Screening crystals that contain indium for a target band gap

Which of 10 crystals that contain indium has a band gap of 0.303 eV, within 0.070 eV? I calculate the band gap candidate by candidate with r2SCAN in VASP 6.6.1. The geometries had been relaxed with PBEsol before I ran these calculations.

I use the known mean atomic mass of each candidate, given in this table:

| candidate | structure | mean atomic mass (u) |
|---|---|---|
| InAu3 | Pmmn | 176.43 |
| In4Se3 | Pnnm | 99.46 |
| GaIn2P3 | Imm2 | 65.38 |
| AlGaIn4N6 | Cm | 53.34 |
| ScGa2InO6 | P-3m1 | 39.52 |
| Al2GaInP4 | Pmm2 | 45.30 |
| AlGaInP3 | P3m1 | 50.74 |
| Y2Sc3InN6 | P3m1 | 42.63 |
| TaIn2Ni | I4/mmm | 117.32 |
| In2PN | P3m1 | 68.66 |

Among crystals that contain indium, a higher mean atomic mass has mostly gone with a smaller band gap in earlier results. I let this guide my choice.

1. My first calculation is for GaIn2P3. It gives 1.353 eV.
2. Too high. The next candidate has a higher mean atomic mass: TaIn2Ni (117.32 u). The result is 0.000 eV.
3. From a straight line through the previous two points, I expect the target at a mean atomic mass of roughly 105.69 u. I calculate In4Se3 (99.46 u), the nearest one left, and obtain 0.271 eV.

That matches the target of 0.303 eV within the tolerance, and I stop after three runs.